# Adjusting share of Sr replaced by Ba to reach a chosen volume per atom in SrHfO3 (cubic perovskite)

This search looks for the share of Sr replaced by Ba at which SrHfO3 (cubic perovskite) reaches a volume per atom of 14.379 Å³, within 0.030 Å³. I ran the calculations with MACE-MPA-0 in MACE. The available settings are limited to 0, 25, 50 and 75 %, and I have no runs at any other value.

I began with a run at 75 %, which gave 14.701 Å³.

Because the first result was too high at the extreme setting, only one side of the range is left to search. I took 50 % next and obtained 14.531 Å³.

A straight line through the last two runs reaches the target at about 28 %. The nearest available setting is 25 %, which gave 14.363 Å³.

The result lies within the tolerance of the target, so no further runs are needed.